Using UPET 0.3.1 with PET-OMat-S, we searched for the biaxial strain in the (0001) plane that brought the density of TaNbCo4 (P-6m2) to 11.03 g/cm³, within a tolerance of 0.02 g/cm³. Only the settings -1.6, -0.8, 0, +0.8 and +1.6 % were available for the calculations.

The first run, at 0 %, gave 11.15 g/cm³.
The result was too high, so the next setting was taken on the side indicated by the relation that stretching a crystal usually lowers its density. +0.8 % was then calculated, giving 11.03 g/cm³.
The target of 11.03 g/cm³ was thus met within the tolerance, and no further runs were made.